Which of the films with (110) faces meets the electron affinity requirement

We look for a crystal with an electron affinity of 1.2 eV, within 0.1 eV, among 14 films with (110) faces. Candidates are calculated one at a time with PBE+D4, using CP2K. The following table gives the band gap of the candidates, based on earlier calculations.

| candidate | crystal structure | film | band gap (eV) |
|---|---|---|---|
| KCl(110) | CsCl type | 10.9 Å | 4.228 |
| GaP(110) | zinc blende | 9.6 Å | 1.026 |
| SrH2(110) | fluorite | 10.4 Å | 1.379 |
| RbH(110) | rock salt | 12.6 Å | 2.357 |
| Cd3Se2S(110) | – | 13 Å, S at the surface | 1.141 |
| In5Sb2P3(110) | – | 10 Å, Sb at the surface | 0.172 |
| SrCaSbI(110) | P4/mmm | 16.5 Å | 0.255 |
| CaSO4(110) | F-43m | 9.0 Å | 3.918 |
| InP(110) | – | 10 Å, P at the surface | 1.088 |
| In5As2P3(110) | – | 10 Å, As at the surface | 0.917 |
| Cd3TeSe2(110) | – | 13 Å, Te at the surface | 0.925 |
| CdSe(110) | zinc blende | 10.9 Å | 1.264 |
| LiH(110) | rock salt | 4.2 Å | 2.788 |
| In5P3N2(110) | – | 10 Å, N at the surface | 0.185 |

Among films with (110) faces, a larger band gap has mostly gone together with a smaller electron affinity in earlier results, and the search uses this to choose the next candidate.

We start with Cd3TeSe2(110), which gives 4.3 eV. This is too high, so the next candidate has a larger band gap: CaSO4(110), whose band gap is 3.918 eV. It gives 2.6 eV. That is too high. A candidate with a larger band gap is needed, so KCl(110) (4.228 eV) comes next and gives 1.2 eV. The result lies within the tolerance, which makes this the crystal the search set out to find.